# Finding the biaxial strain in the (001) plane that gives ScAlO3 (C2/m) a chosen mean nearest-neighbour distance

Using VASP with PBEsol, we search for the biaxial strain in the (001) plane at which ScAlO3 (C2/m) reaches a mean nearest-neighbour distance of 1.8484 Å, within 0.0010 Å. Calculations are available only at the following settings: 0, +1.5, +3 and +4.5 %.

A first run at 0 % yields 1.8293 Å. The value so far is too low. Since stretching a crystal usually moves its atoms apart, the next setting should lie on the side this indicates, so we try +3 %. It gives 1.8420 Å. Taking the last two runs and joining them with a straight line, we expect the target at roughly +4.5 %. The closest available setting, +4.5 %, gives 1.8483 Å. At +4.5 % we obtain 1.8483 Å, which meets the target. In total the search needed three runs.

The runs described above are set out in the next table, in the same order in which they were carried out.

\begin{tabular}{lr}
\hline
strain (\%) & mean nearest-neighbour distance (Å) \\
\hline
0 & 1.8293 \\
3 & 1.8420 \\
4.5 & 1.8483 \\
\hline
\end{tabular}